This section determines the strain along [11-20] under uniaxial stress at which the band gap of SiC (wurtzite) reaches 2.064 eV, within 0.008 eV, using PBEsol calculations in GPAW 26.7.0. Runs can be carried out at -1.5, -1, -0.5 and 0 %, and at no other setting.

The search begins at 0 %, where the result is 2.121 eV. The value from the first run, made at the end of the available range, is too high. The search accordingly moves to the settings that remain on one side, beginning with -0.5 %, which gives 2.069 eV. This value lies within the tolerance of the target, so the search stops here.